## A search over the biaxial strain in the (001) plane for a target maximum zone-centre phonon frequency without LO shift of AlGa2As3 (Imm2)

I ask at which biaxial strain in the (001) plane the maximum zone-centre phonon frequency without LO shift of AlGa2As3 (Imm2) reaches 338.62 cm⁻¹, within 1.00 cm⁻¹, and answer this with SevenNet-l3i5 calculations in SevenNet. Calculations were feasible at -2, -1, 0, +1 and +2 % and at no other setting.

I begin at 0 %, where I find 326.56 cm⁻¹. Since the result is too low and one run does not indicate the direction, I add a run at +1 %, which gives 320.92 cm⁻¹. The last two runs, joined by a straight line, put the target at roughly -2.1 %. At -2 %, the nearest available setting, I find 338.57 cm⁻¹. This is close enough to 338.62 cm⁻¹ to meet the tolerance, and I stopped there.